## Adjusting the strain along [001] under uniaxial stress to reach a set density in MgPbO2 (P4/nmm)

To establish the strain along [001] under uniaxial stress that gives MgPbO2 (P4/nmm) a density of 5.865 g/cm³ (tolerance 0.009 g/cm³), a series of LAK calculations was performed with VASP. Runs are available at -1.6, -0.8, 0, +0.8 and +1.6 % and at no other settings.

The first calculation, at 0 %, gave 5.772 g/cm³. The current result was too low, and given that stretching a crystal usually lowers its density, the appropriate next setting was -0.8 %. This run returned 5.817 g/cm³. A linear estimate based on the last two runs places the target near -1.65 %. We therefore calculated at -1.6 %, the closest available setting, and obtained 5.861 g/cm³. The result is within the tolerance, and no further runs were needed. In total the search took three runs.